This entry follows a search among 14 crystals of space group R3m for a maximum zone-centre phonon frequency without LO shift of 564.4 cm⁻¹, to within 20.0 cm⁻¹. Each candidate was calculated in turn with r2SCAN in the unnamed code.

Previous calculations already provide the volume per atom for all candidates. They are collected in the table.

```
candidate   volume per atom (Å³)
AlIn4As5                    27.3
Sc3AlInN5                   11.0
CuGeAsSe                    21.7
ZnSiN2                      10.5
AlGaIn2P4                   23.0
TaVWC2                      11.4
BaTiO3                      13.0
Al7Sb3As4                   25.6
Al2Ga3As5                   22.8
In7Sb6As                    34.3
Mg2Zn5Te6S                  28.6
ZnCdO2                      13.9
Al4CdAs4S                   23.3
YSc3InN5                    12.3
```

For crystals of space group R3m, previous calculations suggest a simple rule: where the volume per atom is larger, the maximum zone-centre phonon frequency without LO shift is mostly lower. The next candidate is picked accordingly.

A first calculation for In7Sb6As yields a maximum zone-centre phonon frequency without LO shift of 207.0 cm⁻¹. Too low, so we looked for a smaller volume per atom. The choice is CuGeAsSe, whose volume per atom is 21.7 Å³, and the result is 287.3 cm⁻¹. Since the value is too low, the next candidate should have a smaller volume per atom. That is TaVWC2, at 11.4 Å³, and it yields 681.9 cm⁻¹. A straight line through the last two results puts the target at a volume per atom of about 14.5 Å³. Of the crystals left, ZnCdO2 comes nearest (13.9 Å³), and it gives 577.0 cm⁻¹. This crystal meets the target of 564.4 cm⁻¹ and is the one we wanted. The search took four runs.